Finding the pressure that gives ZrTaWN3 (P3m1) a prescribed mean nearest-neighbour distance

The mean nearest-neighbour distance of ZrTaWN3 (P3m1) is to be brought to 2.1616 Å, with a tolerance of 0.0030 Å, by varying the pressure. All values are obtained from r2SCAN calculations in VASP 6.6.1. The settings at which a calculation may be performed are restricted to 0, 5, 10 and 20 GPa.

A first run is made at 0 GPa, and a value of 2.1892 Å is obtained. It is known that pressure usually brings the atoms closer together. With the current value too high, the setting is therefore moved to 5 GPa, and 2.1796 Å is obtained.

Drawing a straight line through the two most recent results places the target at about 14.4 GPa. The calculation is carried out at 10 GPa, the setting closest to this, giving 2.1705 Å. The target has been approached but not reached. Continuing in the same direction, 20 GPa is chosen, and 2.1536 Å is obtained. The target 2.1616 Å lies between the results for the neighbouring settings 10 GPa and 20 GPa, but neither result falls within the tolerance. The closest is obtained with 20 GPa, namely 2.1536 Å. A straight line between the two results reaches the target at about 15.3 GPa.

The table below lists the runs described above, in the order in which they were performed.

| pressure (GPa) | mean nearest-neighbour distance (Å) |
|---|---|
| 0 | 2.1892 |
| 5 | 2.1796 |
| 10 | 2.1705 |
| 20 | 2.1536 |